## Searching single layers that contain bromine for a wanted electron affinity

The question is which of 14 single layers that contain bromine has an electron affinity of 4.210 eV, within 0.100 eV. The electron affinity is calculated with HSE06 in Quantum ESPRESSO, one candidate at a time. These values rest on structures relaxed with PBEsol. The band gap for each candidate, from earlier calculations:

\begin{tabular}{lr}
\hline
candidate & band gap (eV) \\
\hline
NiBr2 & 2.708 \\
CdBr2 & 4.380 \\
CrIBr2 & 2.574 \\
CrBr3 & 3.079 \\
CrFeBr6 & 2.498 \\
MnCdBr2Cl2 & 4.093 \\
AuBr & 1.234 \\
LiBr & 6.477 \\
CuBr & 3.206 \\
AgBr & 2.953 \\
CaMg2Br6 & 5.894 \\
LiBrO4 & 5.419 \\
CrBr2Cl & 3.233 \\
CrCoS2Br2 & 1.401 \\
\hline
\end{tabular}

Among single layers that contain bromine, a larger band gap has mostly gone with a smaller electron affinity in earlier results. That guided the choice here. The first candidate is CrCoS2Br2, with an electron affinity of 5.238 eV. Too high. I moved to a larger band gap with AgBr (2.953 eV), which gives 4.205 eV. This is the crystal I was looking for, so the search ends here.